### The biaxial strain in the (0001) plane at which CdH2O2 (P-3m1) reaches a given band gap

To find the biaxial strain in the (0001) plane at which CdH2O2 (P-3m1) has a band gap of 3.460 eV (within 0.009 eV), calculations were run with G0W0@PBE using ABINIT. The calculations use structures that had first been relaxed with PBE+D3(BJ). Calculations exist at -2.4, -1.6, -0.8 and 0 %. Settings in between were not run.

The first setting tried is 0 %, and the result is 3.339 eV.

The search started at one end of the available settings. That first value is too low, so the remaining candidates all lie on one side, and -1.6 % comes next. Its result is 3.433 eV.

A linear estimate from the last two runs gives about -2.06 %. The next run is therefore at -2.4 %, the nearest available setting, and the result is 3.480 eV.

The search stops here without a setting that fits. The neighbouring settings -2.4 % and -1.6 % give results on both sides of 3.460 eV, but both are outside the tolerance. The closer of the two is -2.4 %, with 3.480 eV. A straight line between them suggests about -2.06 % as the point where the target would be met.